Here it is shown how the thickness of a film with (110) faces can be found at which the band gap of Ga2AsP (I-42d) equals 0.878 eV to within 0.040 eV. Each run is a calculation with HSE06@PBE in GPAW 26.7.0. For the relaxation of the crystal structures, which was done before these calculations, PBEsol had been used. It should be kept in mind that runs are possible at 5.9, 9.8, 13.7 and 17.7 Å and at no other settings.

The first run is made at 9.8 Å, and a value of 1.440 eV is obtained.

This value is too high. From a single run it cannot be told in which direction to go, so a second run is made at 5.9 Å. It gives 0.860 eV.

This is within the tolerance, so the search is complete.